Which of 10 crystals that contain niobium has a maximum atomic spin moment of 1.91 μB, within 0.10 μB? The maximum atomic spin moment is calculated for one candidate at a time, with PBE in CP2K. Known densities of states near the Fermi level from earlier calculations, listed by candidate:

\begin{tabular}{lr}
\hline
candidate & DOS within 0.2 eV of the Fermi level (states/eV per atom) \\
\hline
NbFeSn2O6 (P4/mmm) & 0.2 \\
NbMn (Cmmm) & 1.2 \\
ZrNbFe4 (F-43m) & 1.0 \\
Sr2NbVO6 (P4/mmm) & 0.3 \\
NbMnGe4 (C2/m) & 0.5 \\
TiNbAl4 (F222) & 1.0 \\
NbCrO4 (Cmmm) & 0.1 \\
Ca2NbRuO6 (I4/m) & 0.4 \\
NbAlCoNi (P4mm) & 0.7 \\
NbCrCN (P4/mmm) & 0.4 \\
\hline
\end{tabular}

Among crystals that contain niobium, a higher density of states near the Fermi level mostly goes with a smaller maximum atomic spin moment. This is known from earlier results. The search uses it to pick candidates.

Starting candidate: NbCrO4, with 2.92 μB.

The value is too high, so the search moves to a higher density of states near the Fermi level. Ca2NbRuO6 has 0.4 states/eV per atom, and its result is 0.82 μB.

Linear estimate: density of states near the Fermi level about 0.2 states/eV per atom. Closest left: NbFeSn2O6, at 0.2 states/eV per atom. Value: 3.84 μB.

Drawing a straight line through the last two results gives a density of states near the Fermi level of about 0.3 states/eV per atom. Sr2NbVO6, at 0.3 states/eV per atom, is the nearest candidate left. Its result is 1.86 μB.

This is the crystal the search was for. The search ends.